At what biaxial strain in the (001) plane does GaCo (CsCl type) have a density of 9.393 g/cm³, to within 0.020 g/cm³? I find out with calculations in UPET, using PET-MAD-S 1.6. For this question I am restricted to runs at -4.5, -3, -1.5 and 0 %.

Beginning with -4.5 %, I get 9.514 g/cm³. With the value too high at this point, I use the fact that stretching a crystal usually lowers its density. Accordingly I run -3 % next, which gives 9.479 g/cm³. On a straight line through the last two runs the target lies at about +0.7 %, so I go to 0 %, the nearest setting on offer. It gives 9.343 g/cm³. Drawing a straight line through the two latest results, I expect the target at roughly -1.1 %. The nearest setting I can use is -1.5 %. It gives 9.447 g/cm³. The target of 9.393 g/cm³ lies between the results for -1.5 % and 0 %, which are neighbouring settings, but neither result is within the tolerance. The closest is 0 %, with 9.343 g/cm³. A straight line between the two results reaches the target at about -0.7 %.